Searching crystals that contain tellurium for a target formation energy

Calculations with PBEsol+D3 in SIESTA, performed for one candidate at a time, were used to find which of 11 crystals that contain tellurium has a formation energy of -1.09 eV/atom, within 0.03 eV/atom.

The table below lists the known mean atomic mass of each candidate.

| candidate | structure | mean atomic mass (u) |
|---|---|---|
| Zn3Te2S | I-4m2 | 80.6 |
| Mg3Te2S | I-4m2 | 60.0 |
| In2TeSe | P6_3mc | 109.1 |
| In4Te2SeS | P3m1 | 103.2 |
| Sn4Te3SeS4 | P3m1 | 88.7 |
| Mg4TeSe3 | P-43m | 57.7 |
| Al4Te2SeS | P3m1 | 59.3 |
| Al2TeSe | R3m | 65.1 |
| Zn2TeSe | P3m1 | 84.3 |
| CdHgTeS | R3m | 118.2 |
| Cd5Te4Se | I-4 | 115.1 |

Among crystals that contain tellurium, a higher mean atomic mass has mostly gone with a higher formation energy in earlier results. The search was guided by this relation.

We began with Al4Te2SeS, whose formation energy comes out as -0.50 eV/atom.

Being too high, the value calls for a lower mean atomic mass. For Mg4TeSe3, with 57.7 u, the result is -1.11 eV/atom.

The target is reached for Mg4TeSe3, at -1.11 eV/atom, after two runs in total.